The minimum direct gap of GeBi2Te4 (single layer) is calculated at several values of biaxial strain in its plane with PBEsol in the unnamed plane-wave code, until it reaches 0.77 eV to within 0.01 eV. Runs can be carried out at -1.6, -0.8, 0, +0.8 and +1.6 %, and nowhere in between.

At +1.6 %, the first calculation gives 0.54 eV. With the first result too low at an end of the range, only one side of the settings was left to try. Setting 0 % came next and yielded 0.67 eV. On a linear estimate from the two latest runs, the target lies near -1.23 %. The nearest setting is -1.6 %, giving 0.76 eV. This meets the target within the tolerance, so the search is complete after three runs.

All runs described above are listed below in the order in which they were carried out.

```
strain (%)	minimum direct gap (eV)
1.6	0.54
0	0.67
-1.6	0.76
```